The lattice parameter a of TiS2 (I-42d) should come to 5.355 Å, within 0.010 Å. The question is which pressure achieves this. Runs with PBEsol in CP2K are used to find out. The search is limited to 0, 0.5, 1 and 1.5 GPa. Runs cannot be made at any other setting.

First run: at 0 GPa, the value is 5.380 Å.

The value so far is too high. It is known that pressure usually shortens the lattice parameters. The next setting is therefore 0.5 GPa. It gives 5.309 Å. No available setting reaches 5.355 Å within the tolerance. The target lies between the results of 0 GPa and 0.5 GPa, which are neighbours. Of these, 0 GPa is closer, at 5.380 Å. The line joining the two results meets the target at about 0.18 GPa.